The search covers 12 crystals of space group Cm. The goal is a minimum direct gap of 0.660 eV, within 0.040 eV. One by one, candidates get a PBE+D3(BJ) calculation in the unnamed code.

Earlier calculations give the volume per atom of each candidate. The table lists them.

\begin{tabular}{lr}
\hline
candidate & volume per atom (Å³) \\
\hline
GaIn3Se4 & 28.083 \\
Bi3SbTe5Se & 32.531 \\
Zr4Se3S5 & 22.906 \\
ZrHf3Se3S5 & 22.780 \\
AlInSe2 & 23.868 \\
Hf3Se5S & 23.902 \\
W3Se2S4 & 18.177 \\
Mo3Se5S & 19.309 \\
SiGe5AsP5 & 20.080 \\
WMo2S6 & 17.277 \\
WMo3Se4S4 & 18.604 \\
In4TeSe2S & 30.080 \\
\hline
\end{tabular}

Earlier results give a useful hint, at least for crystals of space group Cm. The volumes per atom and minimum direct gaps mostly move in opposite directions. So a candidate with a larger volume per atom likely has a smaller minimum direct gap.

1. For AlInSe2, the first candidate, the minimum direct gap is 1.228 eV.
2. Too high. In4TeSe2S has a larger volume per atom, namely 30.080 Å³, so it comes next. It gives 0.254 eV.
3. Draw a straight line through the last two points. It reaches the target at a volume per atom of roughly 27.491 Å³. GaIn3Se4, at 28.083 Å³, is the closest match left. It gives 0.324 eV.
4. Too low. Hf3Se5S has a smaller volume per atom, namely 23.902 Å³, so it comes next. It gives 0.654 eV.

This is the crystal the search was looking for.